I sought, among 14 crystals that contain gallium, a crystal with a volume per atom of 31.857 Å³ within 0.700 Å³. The volume per atom was computed with HSE06 in VASP, one candidate at a time.

To guide the search, I use the mean atomic mass, which is known for all candidates and given below.

```
candidate         structure  mean atomic mass (u)
YGaO3      cubic perovskite                    41
Al3GaP4                Amm2                    34
Ga2Te3                   Cc                   104
Ga2Se3                   Cc                    75
GaInAs2              P4/mmm                    84
Ga4SeC2S                I-4                    52
LuGaO3     cubic perovskite                    59
AlGa2InP4              Amm2                    51
ScGaO3                  R3c                    33
Al2GaBiO6                R3                    43
AlGaAg2O4             P-3m1                    47
MgGa2O4              spinel                    33
ScGaN2               P4/nmm                    36
AlGaTeSeS                Cc                    67
```

My choice is guided by earlier results for crystals that contain gallium, in which those with a higher mean atomic mass mostly also show a larger volume per atom.

I began with ScGaO3, for which the volume per atom comes out as 10.649 Å³. As the value is too low, I went on to GaInAs2, whose mean atomic mass of 84 u is higher. The calculation gives 21.067 Å³. This is too low, so I turned to a crystal with a higher mean atomic mass: Ga2Te3, whose mean atomic mass is 104 u. It gives 31.857 Å³. This is the crystal I was looking for, so the search ends here, after three runs.